Question: at which share of Te replaced by Se does the lattice parameter a of MoTe2 (single layer) reach 3.391 Å, within 0.010 Å? Calculations with PBE in GPAW are used to answer it. Only the following settings can be checked: 0, 33.3, 66.7, 83.3 and 100 %.

First, at 83.3 %: 3.353 Å. Too low. With only one point the direction is unclear, so 66.7 % was tried next, giving 3.387 Å. That is within tolerance of the target, so the search stops here.